Tuning the density of TaMoN2 (Pmm2) by share of N replaced by C

This section determines the share of N replaced by C at which the density of TaMoN2 (Pmm2) reaches 11.591 g/cm³, within 0.030 g/cm³. The answer is obtained from r2SCAN calculations in the unnamed code. The available runs are restricted to the settings 0, 16.7, 66.7, 83.3 and 100 %.

At 66.7 %, the first run yields 11.735 g/cm³. The result lies above the target. To establish the direction, a second calculation is carried out at 16.7 %, which yields 12.044 g/cm³. From the last two runs, a linear estimate puts the target at approximately 90 %. The next run is therefore at 83.3 %, the nearest setting available, and gives 11.589 g/cm³. This meets the target within the tolerance, and the search is concluded.